This section looks for an ionisation energy of 5.641 eV, to within 0.020 eV, among 15 films that contain phosphorus. The ionisation energy of each candidate is computed separately with PBEsol in SIESTA 5.4.2. Structural relaxation was done separately, with PBE, before these calculations. The table below lists the band gap of each candidate from earlier calculations.

| candidate | crystal structure | film | band gap (eV) |
|---|---|---|---|
| AlGa5P6(010) | Cm | 17.5 Å | 1.033 |
| Ga4As3P(11-20) | R3m | 10.1 Å | 0.882 |
| LiP5(100) | Pna2_1 | 10.5 Å | 0.582 |
| Al6Sb2AsP3(100) | C2 | 18.4 Å | 0.685 |
| AlIn4SbP4(010) | Cm | 8.4 Å | 1.267 |
| GaInP2(11-20) | P3m1 | 8.1 Å | 1.679 |
| Al2In3As4P(11-20) | R3m | 6.3 Å | 0.512 |
| Al5AsP3N(100) | – | 8 Å, N at the surface | 1.215 |
| KLi2PS4(100) | I-42m | 9.8 Å | 2.562 |
| Al3B2As3P2(11-20) | R3m | 3.7 Å | 1.574 |
| Ga3SbAsP(11-20) | P3m1 | 4.1 Å | 1.492 |
| Al5As4P(11-20) | R3m | 8.0 Å | 1.158 |
| MgSnP2(110) | I-42d | 4.2 Å | 1.483 |
| MgGeP2(110) | I-42d | 6.2 Å | 0.521 |
| Al4Ga2As3P3(100) | – | 8 Å, P at the surface | 1.183 |

For films that contain phosphorus, earlier results indicate that the ionisation energy is mostly higher where the band gap is larger. The choice of candidates follows this.

Starting with AlGa5P6(010), the result is 5.233 eV. The value is too low, so we turn to GaInP2(11-20), whose band gap is larger at 1.679 eV. Its result is 5.385 eV. This lies below the target. With its larger band gap of 2.562 eV, KLi2PS4(100) is calculated next and gives 5.630 eV. This crystal satisfies the tolerance and is the one looked for, and the search concludes after three runs.